Screening crystals of space group I4/m to match a target formation energy

In this example we had 10 crystals of space group I4/m and wanted to find one with a formation energy of −0.76 eV/atom, within 0.10 eV/atom. We calculated the formation energy with r2SCAN in the unnamed plane-wave code, one candidate at a time. Earlier calculations had given us the mean nearest-neighbour distance for each candidate. The table below lists them.

| candidate | mean nearest-neighbour distance (Å) |
|---|---|
| Ru4W | 2.65 |
| In2TeS4 | 2.53 |
| Sr2ZrTaO6 | 2.15 |
| Sr2MgWO6 | 2.07 |
| Sr2TiPbO6 | 2.11 |
| Sr2HfPbO6 | 2.18 |
| Al2TeSe4 | 2.47 |
| Hf5S4 | 2.64 |
| Pd4W | 2.71 |
| Sr2ZrPbO6 | 2.19 |

Our choice was guided by earlier results for crystals of space group I4/m. In those, a larger mean nearest-neighbour distance had mostly come with a higher formation energy.

We began with In2TeS4 and obtained a formation energy of −0.52 eV/atom.

We were above the target. Following the rule of thumb, we tried Al2TeSe4, whose mean nearest-neighbour distance of 2.47 Å is smaller. The result was −0.73 eV/atom.

This crystal met the target of −0.76 eV/atom within the tolerance, so we stopped.